Search among crystals of four elements for a target effective electron mass

The search covers 17 crystals of four elements. Effective electron mass is calculated successively with LDA in SIESTA until a value within 0.03 mₑ of 0.22 mₑ is found.

Values of the band gap, known from earlier calculations, are:

```
candidate            band gap (eV)
Cs2NbSbO6 (Fm-3m)             1.04
KMgHBr2 (Pmmm)                3.92
Y2Ni2SiTe (R3m)               0.41
Cd2SnPb2S5 (R3m)              0.49
GeSnBi4Te8 (C2/m)             0.32
HfSiSnO6 (P2)                 3.53
Ba3CaZr4O12 (P-42m)           3.40
Mg2GeSnN4 (Pc)                1.92
Cd4TeSe2S (Cm)                0.46
Mg2SiGeAs4 (I-4)              1.07
Li2Nb2PbO7 (I4/mmm)           1.53
Hf2ZnGeO6 (R3)                2.31
Sc2GaInS6 (R3)                0.76
Al2Ga5InS8 (P3m1)             1.06
Zn5Te2SeS2 (R3m)              0.35
Sc2Al3In3N8 (Cmm2)            1.88
MgZnHgS3 (P3m1)               1.00
```

For crystals of four elements, earlier results indicate that the effective electron mass is mostly larger where the band gap is larger. Candidates are selected accordingly.

Li2Nb2PbO7 is calculated first. Result: 0.42 mₑ. The result exceeds the target. The next choice, Sc2GaInS6, has a smaller band gap of 0.76 eV and gives 0.48 mₑ. With Sc2GaInS6, the search moved away from the target, showing that band gap is not all that counts. Since the value is above the target, GeSnBi4Te8 is chosen for its smaller band gap (0.32 eV). Result: 0.11 mₑ. Linear estimate from the last two results: band gap ≈ 0.45 eV. Nearest remaining candidate: Cd4TeSe2S (0.46 eV), result 0.06 mₑ. Cd4TeSe2S does not follow the rule of thumb: its result lies further from the target. Band gap alone does not determine the outcome. Since the value is below the target, Cd2SnPb2S5 is chosen for its larger band gap (0.49 eV). Result: 0.20 mₑ. The result matches 0.22 mₑ, so this crystal is the one sought. The search ends after five runs.